The question is which of 10 crystals of space group Pm has an effective hole mass of 1.30 mₑ, within 0.04 mₑ. I answer it by calculating the candidates one after another with AM05 in SIESTA 5.4.2. For each candidate, the band gap from earlier calculations is listed below.

```
candidate     band gap (eV)
BaSrZrTiO6             2.24
MgZn6CdO8              0.83
AlGa3In4N8             0.52
MgZn5Cd2O8             0.62
Cs3TlPb4Br12           2.78
Mg3ZnTe2SeS            1.40
ZnBe3SO3               1.74
ScAlB2N4               2.15
MgZn3Te2SeS            1.13
Mg2Zn5CdO8             0.92
```

Among crystals of space group Pm, earlier results show that a larger band gap mostly goes with a larger effective hole mass. I let this guide which candidate to try. Starting with ZnBe3SO3, I get 0.58 mₑ for the effective hole mass. The value is below the target. I therefore chose BaSrZrTiO6, with its larger band gap of 2.24 eV, and got 1.32 mₑ. This is the crystal I was looking for, so the search ends after two runs.